### Matching a set value of band gap in a screen of crystals that contain scandium

The aim was to identify, among 12 crystals that contain scandium, a crystal whose band gap equals 3.60 eV to within 0.20 eV. Calculations at the HSE06 level were run with the unnamed code for one candidate at a time. The mean nearest-neighbour distance of each candidate is known from earlier calculations and is listed below.

<table>
<tr><th>candidate</th><th>structure</th><th>mean nearest-neighbour distance (Å)</th></tr>
<tr><td>ScInCu2</td><td>Heusler</td><td>2.77</td></tr>
<tr><td>ScWO4</td><td>Cmmm</td><td>1.96</td></tr>
<tr><td>ScBiS2</td><td>C2/c</td><td>2.61</td></tr>
<tr><td>ScAgSe2</td><td>I-42d</td><td>2.60</td></tr>
<tr><td>Mg2Sc6C</td><td>Fm-3m</td><td>2.47</td></tr>
<tr><td>CuScO2</td><td>R-3m</td><td>1.90</td></tr>
<tr><td>ScAgO2</td><td>R-3m</td><td>2.09</td></tr>
<tr><td>ScVO4</td><td>I4_1/a</td><td>1.79</td></tr>
<tr><td>ScNbO4</td><td>I4_1/a</td><td>1.92</td></tr>
<tr><td>ScSbO3</td><td>R3m</td><td>2.00</td></tr>
<tr><td>Sc2Ge2O7</td><td>C2/m</td><td>1.80</td></tr>
<tr><td>Sc3N2</td><td>R-3m</td><td>2.20</td></tr>
</table>

For crystals that contain scandium, it was found earlier that the band gap is mostly smaller where the mean nearest-neighbour distance is larger. This trend is used in selecting candidates.

For ScBiS2, calculated first, the result was 0.00 eV. Since the last result was too low, a candidate with a smaller mean nearest-neighbour distance was taken. For ScAgO2 (2.09 Å), 3.54 eV was obtained. The target of 3.60 eV is met by ScAgO2, with 3.54 eV. The search required two runs.